We want the biaxial strain in the (001) plane that brings the strain normal to the plane of Ni2PdPtGe4 (Pm) to −1.237 %, to within 0.200 %. Calculations with PBEsol in VASP are used to find it. Calculations are available only at the following settings: -2, -1, +1 and +2 %.

A first run at −2 % yields 2.362 %.

So far the result is too high, and a crystal that is stretched in a plane usually gets thinner across it. The search therefore moves to +1 %, on the side that corrects this, and obtains −1.150 %.

The result is within the tolerance, which ends the search.